Runs with r2SCAN in the unnamed code were carried out on TaC (rock salt) to find the share of Ta replaced by Nb that gives a volume per atom of 11.118 Å³, within 0.007 Å³. For this question, results can be obtained at 0, 25, 50, 75 and 100 % only.

A first run was made at 25 %, giving 11.139 Å³. A second run at 75 % was needed, because the value was too high and one run alone gives no direction. It yielded 11.213 Å³. Drawing a straight line through the last two results gives about 11 % for the target. At 0 %, the nearest setting available, 11.105 Å³ was found. Neither 0 % nor 25 % gives a result within the tolerance, although the target of 11.118 Å³ lies between their results and no setting exists between them. The setting 0 % comes closest, with 11.105 Å³. A linear estimate puts the target at about 10 %.